**Candidate crystals of space group Imma for a prescribed formation energy**

Among 11 crystals of space group Imma, the aim is to find one with a formation energy of −1.69 eV/atom, within 0.05 eV/atom. The formation energy is calculated with PBE+U in VASP, one candidate at a time.

Earlier calculations give the volume per atom of each candidate. The values are listed below.

| candidate | volume per atom (Å³) |
|---|---|
| Tl2FeNiF7 | 15.91 |
| MgCrAu2F7 | 14.55 |
| CrCoAgO4 | 11.77 |
| CsMnCrF6 | 17.23 |
| MnCoAg2F7 | 14.14 |
| MnAlNiO4 | 10.38 |
| Tb2MnSbO7 | 12.62 |
| Co2SnO4 | 11.98 |
| BaMn2AgF7 | 16.17 |
| GaFeAg2F7 | 14.23 |
| MnAlTl2O4 | 13.40 |

For crystals of space group Imma, the formation energy has mostly decreased as the volume per atom increased in earlier results. The choice of the next candidate follows this pattern.

The calculation begins with MnCoAg2F7 and yields −2.10 eV/atom. Since the result is too low, a candidate with a smaller volume per atom is chosen. MnAlTl2O4 has a volume per atom of 13.40 Å³ and gives −1.69 eV/atom. This is the crystal that was looked for. No further candidate needs to be examined.